**Finding the strain along [001] under uniaxial stress that gives GaInN2 (P-4m2) a chosen band gap**

We want to know at which strain along [001] under uniaxial stress the band gap of GaInN2 (P-4m2) reaches 1.39 eV, within 0.01 eV. We answer this with HSE06@PBE calculations in GPAW 26.7.0. The crystal structures used here had been relaxed beforehand with PBEsol. Runs are available at -2.4, -1.2, 0, +1.2 and +2.4 % and at no other settings.

We begin at 0 % and obtain 1.37 eV. The value lies below the target. One point does not show the direction of change, so we try +2.4 % next and get 1.29 eV. Since the last step took us away from the target, the next setting is −2.4 %, on the other side. It gives 1.42 eV. A straight line through the last two runs reaches the target at about −1.3 %. The nearest available setting is −1.2 %, which gives 1.40 eV. With this result inside the tolerance, we stop after four runs.